### Matching a wanted maximum zone-centre phonon frequency without LO shift in TiO2 (P3_221) by changing the biaxial strain in the (0001) plane

The question is at which biaxial strain in the (0001) plane the maximum zone-centre phonon frequency without LO shift of TiO2 (P3_221) reaches 964.61 cm⁻¹, within 0.80 cm⁻¹. I answer it with PBEsol calculations in VASP 6.6.1. Keep in mind that the setup allows -0.8, 0, +0.8 and +1.6 % and nothing else.

The first result, at 0 %, is 975.09 cm⁻¹. The value is too high. With only one run I cannot tell the direction, so I try +1.6 % next and get 964.41 cm⁻¹. It falls within the tolerance, which ends the search after two runs. By interpolation between the runs, the value would be exactly 964.61 cm⁻¹ at about +1.570 %.